Which biaxial strain in the (001) plane gives Zr4Al2SbP (Pm) a density of 6.12 g/cm³, within 0.01 g/cm³? To find out, we ran MACE-MPA-0 calculations in MACE at several settings. We were able to run the calculations at -1.5, 0, +1.5 and +3 %, and at no other settings.

Starting at +1.5 %, we obtain 6.03 g/cm³. With the value too low, the choice of the next setting follows from the fact that stretching a crystal usually lowers its density. Accordingly, -1.5 % is tried next, and it yields 6.20 g/cm³. Based on a linear estimate through the last two runs, the target should lie at about -0.1 %. At 0 %, the nearest available setting, the result is 6.12 g/cm³. The search is therefore complete after three runs.